**Which of the crystals of space group Pmmm has the wanted mean nearest-neighbour distance**

The target is a mean nearest-neighbour distance of 3.0166 Å, within 0.0300 Å, and the candidates are 9 crystals of space group Pmmm. Calculations with PBE in Quantum ESPRESSO 7.5 are run for one of them at a time.

For every candidate we already have the mean atomic mass, and the table gives it.

```
candidate  mean atomic mass (u)
Pb2SeS                   131.36
Sc3AlN4                   27.23
ZrHfTi2N4                 52.68
FeCoPt2                  126.23
CsSnI2Cl                 108.17
CoNiPt2                  126.95
CoCu3                     62.39
W3TeO12                   54.44
Ta3Al5                    84.72
```

Among crystals of space group Pmmm, a higher mean atomic mass has mostly gone with a larger mean nearest-neighbour distance in earlier results. We use this to decide which candidate to try. Our first choice is ZrHfTi2N4. The result is 2.1995 Å. Since the value is too low, we pick a candidate with a higher mean atomic mass. That is CoNiPt2, at 126.95 u, which yields 2.6506 Å. The value falls short, so we go to Pb2SeS, whose mean atomic mass of 131.36 u is higher. We obtain 3.0250 Å. The search is complete after three runs, since this crystal meets the requirement.